The shear modulus as a criterion for choosing among crystals that contain phosphorus

The task is to find a crystal with a shear modulus of 39.6 GPa, within 4.0 GPa, among 13 crystals that contain phosphorus. Each candidate is calculated separately with GFN1-xTB in tblite 0.8.0. Previous calculations supply the mean nearest-neighbour distance for all candidates. They are listed below.

| candidate | mean nearest-neighbour distance (Å) |
|---|---|
| Ga2InAsP2 (Cc) | 2.4449 |
| BP (P6_3/mmc) | 1.8630 |
| B5P4N (R3m) | 1.8592 |
| AlGa2As2P (Imm2) | 2.4133 |
| Al5GaAs5P (Cm) | 2.4061 |
| AlGa2In3P6 (Pm) | 2.4469 |
| Al7SbAs2P4 (Cm) | 2.3878 |
| In5As3P2 (R3m) | 2.5971 |
| B5SbAsP3 (R3m) | 2.0047 |
| AlGaInP3 (Imm2) | 2.4360 |
| B5SbP4 (Imm2) | 1.9935 |
| Al4AsP3 (Cm) | 2.3908 |
| B3PN2 (Imm2) | 1.6465 |

Among crystals that contain phosphorus, a larger mean nearest-neighbour distance has in earlier results mostly gone together with a lower shear modulus. The search draws on this tendency.

Starting with B5P4N, we obtain 129.3 GPa. The next candidate, Al4AsP3, has a larger mean nearest-neighbour distance of 2.3908 Å, since the last result was too high. It gives 35.8 GPa. The result falls within the tolerance around the target. This crystal is therefore the one looked for, found after two runs.